### Tuning LaLuAl2O6 (P-3m1) to a set density through the pressure

Question: at which pressure does the density of LaLuAl2O6 (P-3m1) reach 6.74 g/cm³, within 0.03 g/cm³? Calculations with PBEsol in VASP answer it. Runs are available only at 0, 5, 10, 15 and 20 GPa.

The search starts at 0 GPa. The result is 6.26 g/cm³. The value is too low, and pressure raises the density. So 5 GPa comes next. It gives 6.44 g/cm³.

By a straight line through the last two results, the target lies near 13.3 GPa. So the next run is at 15 GPa. It gives 6.75 g/cm³. This meets the target of 6.74 g/cm³. No further runs.

All runs are listed below in the order in which they were made.

```
pressure (GPa)  density (g/cm³)
0                          6.26
5                          6.44
15                         6.75
```